# Pressure required for a chosen lattice parameter a in GaInSe2 (R3m)

We looked for the pressure that brings the lattice parameter a of GaInSe2 (R3m) to 3.75 Å (tolerance 0.01 Å), calculating with r2SCAN+D3(BJ) in the unnamed plane-wave code. Calculations can only be run at the following settings: 0, 2, 4 and 6 GPa.

We started at 0 GPa, which gives 3.88 Å. At this stage the value is too high. Given that pressure usually shortens the lattice parameters, the next setting is 4 GPa, at 3.79 Å.

A straight line through the last two runs reaches the target at about 5.8 GPa. The nearest available setting is 6 GPa, which gives 3.75 Å. That falls within the tolerance, which ends the search after three runs.

The runs described above are listed below in the order in which they were carried out.

| pressure (GPa) | a (Å) |
|---|---|
| 0 | 3.88 |
| 4 | 3.79 |
| 6 | 3.75 |